The problem is to find the pressure at which the density of V2Ni (antifluorite) reaches 6.25 g/cm³, within 0.02 g/cm³. Calculations with PET-OMat-S in UPET are used to answer it. Calculations are available only at the following settings: 0, 3, 6 and 12 GPa.

We begin at 0 GPa, which yields 6.12 g/cm³.

As the value found so far is too low and pressure raises the density, the search continues with 6 GPa. The result at this setting is 6.37 g/cm³.

A straight line through the last two runs reaches the target at about 3.1 GPa. The nearest available setting is 3 GPa, which gives 6.25 g/cm³.

This agrees with the target within the tolerance, and the search concludes.

The following table gathers the runs just described, arranged in the order in which they were performed.

\begin{tabular}{lr}
\hline
pressure (GPa) & density (g/cm³) \\
\hline
0 & 6.12 \\
6 & 6.37 \\
3 & 6.25 \\
\hline
\end{tabular}